## Dependence of the density of Al2O3 (R-3c) on pressure

At what pressure does the density of Al2O3 (R-3c) reach 4.024 g/cm³ within 0.005 g/cm³? Runs with PET-OMAD-S in UPET settle this. Calculations are available only at 0, 1.5, 3, 4.5 and 6 GPa, so the answer must be chosen from these settings.

At 0 GPa, the starting point, the result is 3.950 g/cm³. Because pressure raises the density, a value that is too low calls for a move to 3 GPa. That setting gives 3.999 g/cm³. The last two points, joined by a straight line, meet the target at roughly 4.5 GPa. The closest available setting is 4.5 GPa, with a result of 4.023 g/cm³. This agrees with the target of 4.024 g/cm³ within the tolerance, so the search ends after three runs.